# Which biaxial strain in the (001) plane gives CaCu2O4 (I4_1/a) the right minimum direct gap

At which biaxial strain in the (001) plane does CaCu2O4 (I4_1/a) reach a minimum direct gap of 0.79 eV, within 0.01 eV? We answer that by running BLYP+D3 calculations in SIESTA. The geometries come from an earlier relaxation with r2SCAN. Keep in mind that the choices are -4.5, -3, -1.5 and 0 %. We can't do a run at any other setting.

Starting at 0 %, we get 0.71 eV.

Too low on the first try, and that was at the end of the range, so there is nothing further in that direction. We go to -1.5 %, which comes out at 0.75 eV.

The linear estimate from the last two runs puts the target at about -3.0 %. At -3 %, the nearest option, we get 0.79 eV.

This result meets the target within the tolerance, and with three runs made, we're finished.

All the runs we just went through are collected below, in the order they were made.

| strain (%) | minimum direct gap (eV) |
|---|---|
| 0 | 0.71 |
| -1.5 | 0.75 |
| -3 | 0.79 |